# Finding the share of Nb replaced by V that gives TaNbN2 (P31m) a chosen density

The share of Nb replaced by V is varied for TaNbN2 (P31m). The aim is a density of 10.613 g/cm³, with a tolerance of 0.030 g/cm³. VASP computes each run with PBE. The search is limited to the settings 0, 33.3, 66.7 and 100 %.

The first run is at 0 %. It gives 10.851 g/cm³. An extreme setting was tried first. The value there is too high. Only one direction is left open. Setting 66.7 % is run next. It yields 10.412 g/cm³. A straight line through the last two runs reaches the target at about 36 %. The nearest available setting is 33.3 %. It gives 10.600 g/cm³. This is close enough. The search is complete after three runs.